Calculations with PBEsol in VASP are used to determine the pressure at which AlBiO3 (cubic perovskite) has a density of 9.19 g/cm³, within 0.02 g/cm³. Calculations are available only at 0, 2, 4, 6 and 8 GPa, so the question can be answered only for these settings.

For the first run, at 0 GPa, the value obtained is 8.91 g/cm³. Given that pressure raises the density, and that the present value is too low, the setting 2 GPa follows. Its result is 9.00 g/cm³.

The last two runs, joined by a straight line, point to roughly 6.2 GPa. Since 6 GPa is the nearest setting available, it is calculated next and gives 9.16 g/cm³. Although the last step went the right way, it fell short, so the next run is made further on at 8 GPa. It yields 9.24 g/cm³. The target 9.19 g/cm³ falls between the results for 6 GPa and 8 GPa, which are adjacent settings. Both miss the tolerance. Closest: 6 GPa, at 9.16 g/cm³. A straight line between the two results crosses the target near 6.7 GPa.